### The biaxial strain in the (001) plane at which GaAl3N4 (P-43m) reaches a target in-plane stress

For GaAl3N4 (P-43m), we search for the biaxial strain in the (001) plane that gives an in-plane stress of -3.066 GPa, within 0.500 GPa, using PET-OMAD-S as implemented in UPET 0.3.1. We compute this quantity only at -2, -1, +1 and +2 %.

The first run, at +1 %, gives 2.624 GPa.

So far the value is too high. The known trend that more stretching needs more tensile stress points toward -1 %, and the run there produces -2.755 GPa.

This run satisfies the tolerance and completes the search.